Problem: from 12 crystals that contain selenium, find a crystal with an effective electron mass of 0.953 mₑ (tolerance 0.010 mₑ). The effective electron mass is computed with PBE+D3(BJ) in CP2K 2026.2 for one candidate at a time. Earlier calculations have already determined the band gap of each candidate. These values are listed here.

```
candidate	band gap (eV)
Sn5Se2S8 (P3m1)	0.65
Sn3Se2S4 (P3m1)	0.76
Ga2TeSe (Cm)	0.66
MgZn2CdSe4 (Cm)	1.19
Ga2TeSe (P-3m1)	0.46
Zn3CdTe2SeS (Cm)	0.73
Sn3SeS5 (R3)	0.78
Rb4SrSe2F2 (P4/mmm)	1.02
Sb2SeSI2 (P2_1/m)	1.35
Li3PSe4 (I-42m)	1.72
Al4Ga2Tl6Se9S3 (Cm)	0.37
ZnCdTeSe (P-4m2)	0.60
```

For crystals that contain selenium, earlier results indicate that a larger band gap mostly goes with a larger effective electron mass. The search uses this relation.

The calculation for MgZn2CdSe4, the first candidate, gives an effective electron mass of 0.106 mₑ. The last value is too low. Choosing a larger band gap leads to Li3PSe4, with a band gap of 1.72 eV, which gives 0.955 mₑ. This crystal is the one sought, and the search ends.